## Screening crystals that contain zinc for a target band gap

Which of 13 crystals that contain zinc has a band gap of 2.12 eV (tolerance 0.10 eV)? Candidates are evaluated sequentially with HSE06@PBE in GPAW 26.7.0. Geometries were taken from a preceding PBEsol relaxation.

Prior values of mean atomic mass for every candidate are given in the table below.

\begin{tabular}{lr}
\hline
candidate & mean atomic mass (u) \\
\hline
ZnBeO2 (Pmn2\_1) & 26.6 \\
ZnBeSe2 (P3m1) & 58.1 \\
ZnAl3GaCdO8 (R3m) & 32.6 \\
Zn5Te4Se (I-4) & 91.6 \\
MgZn2Se2S (I-4m2) & 57.5 \\
ZnGeN2 (I-42d) & 41.5 \\
MgZnSi2N4 (P2\_1) & 25.2 \\
CdZnS2 (R3m) & 60.5 \\
Zn2SeS (I2\_12\_12\_1) & 60.4 \\
Zn2BeHgTe4 (Pmm2) & 106.3 \\
NaLaZn2Cd2P4 (Pm) & 64.1 \\
Mg2Zn2SeS3 (P3m1) & 44.3 \\
MgZnHgTe3 (P3m1) & 112.2 \\
\hline
\end{tabular}

Candidates are ordered using a trend found earlier for crystals that contain zinc, in which a higher mean atomic mass mostly goes with a smaller band gap.

Initial candidate: ZnAl3GaCdO8, with 4.56 eV.

This is above the target, so the next candidate has a higher mean atomic mass: Zn5Te4Se, with a mean atomic mass of 91.6 u. It gives 2.15 eV.

This crystal meets the criterion. The search ends after two runs.